From 13 crystals that contain lead, a crystal with a formation energy of -2.471 eV/atom, within 0.100 eV/atom, is to be found. Candidates are calculated singly with PBE+U in VASP 6.6.1.

The candidates are listed with their known mean atomic mass.

```
candidate             mean atomic mass (u)
GdNi4Pb2 (I4/mcm)                      115
Cs2Mn3PbF12 (R-3m)                      48
Gd2Pd2Pb (P4/mbm)                      147
Eu2Ag2Pb (P4_2/mnm)                    145
Hf4Ni3PbO12 (Pm)                        64
Ni6PbO8 (I4/m)                          46
Fe6Pb4O13 (Fmm2)                        60
EuAu4Pb6 (I-42m)                       198
SrV2PbO6 (Amm2)                         49
VPb2O2F5 (P-1)                          59
Eu2In6RhPb2 (P4/mmm)                   137
CaV2PbO6 (Amm2)                         45
Co2Re6PbO18 (R-3m)                      64
```

For crystals that contain lead, earlier calculations indicate that the formation energy is mostly higher where the mean atomic mass is higher. Candidates are selected with this in mind.

For Ni6PbO8, the first candidate, the formation energy comes out as -0.984 eV/atom. Too high. A lower mean atomic mass is chosen next, that of CaV2PbO6 (45 u), which yields -2.514 eV/atom. This crystal is therefore the one that was sought, and the search ends.